**Search among crystals of space group P3m1 for a wanted density**

This search went through 9 crystals of space group P3m1 to find one with a density of 3.97 g/cm³, within 0.30 g/cm³, with the density obtained for each candidate in turn from PBE calculations in VASP.

The mean atomic mass of each candidate was already known and is listed below.

| candidate | mean atomic mass (u) |
|---|---|
| MgZnTe2 | 86.22 |
| LaLuO3 | 72.38 |
| VInSnC | 74.12 |
| FePdPt | 119.12 |
| Ga4In4Sb4AsP3 | 87.07 |
| GaBBi4Sb2 | 145.00 |
| AgRh2Ru | 103.69 |
| Zn6TeSe2S3 | 64.50 |
| NbSi3C4 | 28.15 |

Previous results for crystals of space group P3m1 pointed to a higher density in those with a higher mean atomic mass, and this served as the guide for the search.

The first candidate was VInSnC, whose density came out at 6.11 g/cm³.

That was too high, so a crystal with a lower mean atomic mass came next: Zn6TeSe2S3, whose mean atomic mass was 64.50 u. It gave 4.70 g/cm³.

The result was above the target, and we moved to a lower mean atomic mass with NbSi3C4 (28.15 u), which gave 4.07 g/cm³.

With 4.07 g/cm³, NbSi3C4 met the target, and the search ended after three runs.